## Screening of crystals that contain zirconium by longitudinal speed of sound

Of 9 crystals that contain zirconium, the one whose longitudinal speed of sound equals 6.040 km/s to within 0.040 km/s is to be identified. Calculations are done singly, with PBEsol using VASP 6.6.1. The table below lists the mean nearest-neighbour distance of the candidates, taken from previous calculations.

| candidate | mean nearest-neighbour distance (Å) |
|---|---|
| ZrHf3O8 (P2/m) | 2.08 |
| ZrSe (WC type) | 2.72 |
| Zr3HfSi4S4 (I4mm) | 2.58 |
| ZrNb2 (cubic Laves) | 2.90 |
| ZrSi5N8 (R-3m) | 1.84 |
| Zr2AlRu3 (P-3m1) | 2.66 |
| ZrWN (P3m1) | 2.16 |
| ThZrTiO6 (Cm) | 2.00 |
| ZrCdO3 (R-3) | 2.09 |

In earlier work on crystals that contain zirconium, crystals with a larger mean nearest-neighbour distance have mostly shown a lower longitudinal speed of sound. The next candidate is chosen with this in mind. First, Zr3HfSi4S4 was calculated, giving 6.740 km/s. Too high. Following the rule of thumb, ZrSe was chosen next for its larger mean nearest-neighbour distance of 2.72 Å, and it gave 5.727 km/s. A linear estimate from the last two results placed the target at a mean nearest-neighbour distance of about 2.68 Å. The nearest candidate left was Zr2AlRu3 (2.66 Å), which gave 6.047 km/s. With a result of 6.047 km/s, Zr2AlRu3 lies within the tolerance. In total, three runs were needed.